### Finding the biaxial strain in the (0001) plane that gives AlInP2 (P3m1) a chosen phonon-limited electron mobility at 300 K normal to the strained plane

This section looks for the biaxial strain in the (0001) plane at which AlInP2 (P3m1) has a phonon-limited electron mobility at 300 K normal to the strained plane of 111.0 cm²/(V s). A deviation of 6.0 cm²/(V s) is allowed. The calculations use PBEsol in Quantum ESPRESSO 7.5. Mobilities combine HSE06 bands (VASP) with GGA electron–phonon couplings (Quantum ESPRESSO). Results can be computed for -1.6, -0.8, 0, +0.8 and +1.6 %, but not for any other setting.

The first run, at 0 %, gives 157.8 cm²/(V s).
This value is too high. One run does not show which way to go. So a second run is made at −1.6 %. It gives 195.2 cm²/(V s).
A straight line through the last two runs reaches the target at about +2.00 %. The nearest available setting is +1.6 %. It gives 81.5 cm²/(V s).
I drew a straight line through the last two results. It meets the target at about +0.77 %. The nearest setting is +0.8 %, which gives 112.2 cm²/(V s).
The target of 111.0 cm²/(V s) is met within the tolerance. The search took four runs.

The following table gives each run in the order of calculation.

| strain (%) | phonon-limited electron mobility at 300 K normal to the strained plane (cm²/(V s)) |
|---|---|
| 0 | 157.8 |
| −1.6 | 195.2 |
| 1.6 | 81.5 |
| 0.8 | 112.2 |